In this part we want to find the pressure at which the lattice parameter a of Mg2Zn5O7 (R3m) reaches 3.19 Å, within 0.01 Å. To answer this we ran calculations with rigid-ion Morse in LAMMPS 22 Jul 2025. The calculations could be done at 0, 4, 8, 12 and 16 GPa only.

We started at 8 GPa and got 3.17 Å.

Our current value is too low. From physics we expect that pressure usually shortens the lattice parameters. Following that, we chose 4 GPa, and it gave 3.19 Å.

That lies within the tolerance of the target, so no more runs are needed.